We sought, among 9 crystals of space group P4mm that contain oxygen, a crystal with a band gap of 2.363 eV, within 0.060 eV. The band gap was calculated for one candidate at a time with RPBE in SIESTA. Earlier calculations provide the volume per atom for every candidate. These values are collected in the following table.

```
candidate  volume per atom (Å³)
BaSrTi2O6                13.321
ZrSnPb2O6                15.056
ZrRuPb2O6                14.042
ZrHfPb2O6                15.125
Mg2ZnCdO4                11.373
Ba2TiSnO6                14.591
Ba2HfTiO6                14.511
ZrTiPb2O6                15.021
BaTiO3                   13.952
```

The choice of the next candidate draws on earlier results for crystals of space group P4mm that contain oxygen, in which a larger volume per atom was mostly accompanied by a larger band gap. The first candidate is Ba2TiSnO6, for which the band gap comes out at 1.756 eV. The result is under the target, so we moved to ZrHfPb2O6, a crystal with a larger volume per atom (15.125 Å³). Its value is 2.331 eV. This is the crystal sought, identified after two runs.